## A search among crystals of three elements for a given minimum direct gap

Which of 13 crystals of three elements has a minimum direct gap of 1.88 eV, within 0.10 eV? To find out, we calculate the minimum direct gap for one candidate after another with optB88-vdW in CP2K.

Below is the volume per atom of every candidate as obtained in earlier calculations.

| candidate | structure | volume per atom (Å³) |
|---|---|---|
| LiAgCl2 | R3m | 23.763 |
| GaAlAs2 | P-4m2 | 23.825 |
| CaSnO3 | cubic perovskite | 13.486 |
| Sc2GeS4 | R3m | 21.869 |
| HfSnO3 | R-3 | 17.544 |
| NaInS2 | R-3m | 21.566 |
| Sn3Se5S | P3m1 | 26.804 |
| GeSnTe2 | Pmn2_1 | 32.637 |
| Al2GaSb3 | Imm2 | 30.406 |
| Si7Ge4Sn3 | Cm | 24.561 |
| Ge2Sb2Te5 | P-3m1 | 31.787 |
| HfTiO4 | R-3m | 10.021 |
| HfSi3O8 | C2/m | 9.038 |

Since earlier results for crystals of three elements show that those with a larger volume per atom mostly have a smaller minimum direct gap, we let the volume per atom guide which candidate comes next.

The first candidate is Al2GaSb3, and its minimum direct gap comes out as 0.68 eV. Below target. The next choice is Sc2GeS4, with a smaller volume per atom of 21.869 Å³. Its result is 0.91 eV. Below target. A candidate with a smaller volume per atom is taken: CaSnO3, volume per atom = 13.486 Å³, giving 2.07 eV. Drawing a straight line through the two latest results suggests a volume per atom of roughly 14.859 Å³. The closest remaining crystal is HfSnO3, at 17.544 Å³, which yields 3.45 eV. Contrary to the rule of thumb, HfSnO3 takes us further from the target, which shows that the volume per atom alone does not decide the outcome. We carry on from here. Because the result is too high, we choose NaInS2 next, whose volume per atom of 21.566 Å³ is larger. Its value is 1.87 eV. With this result the search is complete, as this crystal is the one we set out to find.